My aim was to find the strain along [010] under uniaxial stress for which the uniaxial stress of Si3Ge3SnC (Amm2) comes to -0.823 GPa with an accuracy of 0.200 GPa. I did this with PBEsol in Quantum ESPRESSO. Runs were possible only at -2, -1, +1 and +2 %, so I had to choose from these values.

The first calculation was at +1 %, and the result was 0.700 GPa. The value so far was too high. Since more stretching needs more tensile stress, I moved to -1 %, which gave -0.866 GPa. Because this result is within the tolerance of the target, I did not need any further runs.